Worked example: the biaxial strain in the (001) plane at which AlH3O3 (P2_12_12_1) reaches a given in-plane stress

The task is to find the biaxial strain in the (001) plane at which AlH3O3 (P2_12_12_1) has an in-plane stress of 2.014 GPa, within 0.500 GPa. Each trial is a MACE-MPA-0 calculation in MACE. The calculations can be carried out only at the following settings: -2, -1, +1 and +2 %.

At -2 % the calculation gives -5.723 GPa.

As the current value is too low and more stretching needs more tensile stress, the search moves to +1 %. This gives 2.363 GPa.

We are within the tolerance, so the search is complete.